**Finding the biaxial strain in the (11-20) plane that gives HgTe (wurtzite) the wanted mean nearest-neighbour distance**

The question is at which biaxial strain in the (11-20) plane the mean nearest-neighbour distance of HgTe (wurtzite) reaches 2.891 Å, within 0.002 Å. We answer it with SevenNet-l3i5 calculations in SevenNet 0.13.0. We can only run the calculation at a fixed set of settings, namely -1.2, 0, +1.2 and +2.4 %.

We start at 0 % and get 2.884 Å. The current value is too low. It is known that stretching a crystal usually moves its atoms apart. Following that, the next setting is +2.4 %, with a result of 2.899 Å.

A linear estimate from the last two points puts the target near +1.1 %. So we go to +1.2 %, the closest available setting, and get 2.890 Å. So the result falls within the tolerance, and the search is finished after three runs.